Which of 14 crystals that contain copper has a minimum direct gap of 2.127 eV, within 0.070 eV? The minimum direct gap is calculated with HSE06 in VASP 6.6.1, one candidate at a time. Before these calculations, each structure was relaxed with PBEsol. Each candidate's mean atomic mass, known beforehand, is given below.

| candidate | structure | mean atomic mass (u) |
|---|---|---|
| CuAuRe2O8 | I-4 | 63.4 |
| AlCuTe2 | P3m1 | 86.4 |
| Cu4Hg2GeSnS8 | Amm2 | 68.9 |
| MgCdCu4Si2Se8 | Pm | 67.4 |
| NaZnCuTe2 | P-4m2 | 81.4 |
| RbTiCuN2 | P-4m2 | 45.0 |
| LuCuS2 | P3m1 | 75.7 |
| AlInCu2O4 | P2/m | 41.6 |
| NaCuS | P4/nmm | 39.5 |
| Ta2CuAgO6 | R32 | 62.9 |
| Cu2S | Pn-3m | 53.1 |
| InCuAsCl | R3m | 72.2 |
| Cu2S | R-3m | 53.1 |
| InCuO2 | R-3m | 52.6 |

In earlier results for crystals that contain copper, mean atomic mass and minimum direct gap mostly move in opposite directions. A candidate with a higher mean atomic mass is therefore expected to have a smaller minimum direct gap.

Starting with InCuAsCl gives 1.151 eV.

Below the target. Cu2S (Pn-3m) has a lower mean atomic mass, 53.1 u, and gives 2.604 eV.

Linear estimate: a mean atomic mass of about 59.4 u. Nearest remaining candidate: Ta2CuAgO6, at 62.9 u. Result: 2.103 eV.

This is the crystal that was looked for, so the search ends.